Using UPET with PET-OMat-S, I determine which of 11 crystals that contain scandium has a volume per atom of 16.3 Å³, to within 0.5 Å³, by calculating one candidate after another. Known beforehand is the mean atomic mass of each candidate, as listed here:

\begin{tabular}{lrr}
\hline
candidate & structure & mean atomic mass (u) \\
\hline
ScMn2 & P6\_3/mmc & 52 \\
ScNbSi2 & Pmc2\_1 & 49 \\
ScCoSi & Pnma & 44 \\
ScGaCu2Se4 & I-4 & 70 \\
YScC3N6 & Cm & 23 \\
Sc2SnPbO6 & P4/mmm & 51 \\
Sc2GaN3 & Immm & 34 \\
YScInN3 & I4mm & 48 \\
ScNbSn4 & F222 & 102 \\
ScAl2InN4 & R3m & 34 \\
CaScTlN2 & R3m & 63 \\
\hline
\end{tabular}

I guide the choice by a trend seen in earlier results for crystals that contain scandium: those with a higher mean atomic mass mostly have a larger volume per atom.

The first candidate is ScGaCu2Se4, which gives 23.6 Å³.

The value is above the target. I move to Sc2GaN3, whose mean atomic mass is lower (34 u), and obtain 11.0 Å³.

A straight line through the last two results puts the target at a mean atomic mass of about 49 u. Among the remaining candidates, ScNbSi2 comes nearest (49 u). It gives 16.5 Å³.

This is the crystal sought. The search is complete.